Identifying a crystal with a specified Debye temperature among crystals of two elements

This section reports on a search among 11 crystals of two elements for one with a Debye temperature of 249.3 K, with a tolerance of 20.0 K. Each candidate is calculated in turn with r2SCAN+SOC in the unnamed plane-wave code.

Each candidate's mean atomic mass, known beforehand, is given in the following table.

```
candidate	structure	mean atomic mass (u)
SnSe	rock salt	99
Si4Sn	C2/m	46
MoO3	ReO3 type	36
CdSe	wurtzite	96
CdS	wurtzite	72
Si4Ge	C2/m	37
AlRu	CsCl type	64
TcO3	ReO3 type	36
NbN	rock salt	53
SnTe	rock salt	123
ReO3	ReO3 type	59
```

Among crystals of two elements, earlier results indicate that a higher mean atomic mass mostly goes with a lower Debye temperature. The selection of candidates is guided accordingly.

1. The search started from AlRu, for which the calculated Debye temperature is 537.0 K.
2. The last result is too high, so a crystal with a higher mean atomic mass was taken next: SnSe, with a mean atomic mass of 99 u. It gave 253.0 K.

This identifies the crystal sought, and no further candidates need to be examined.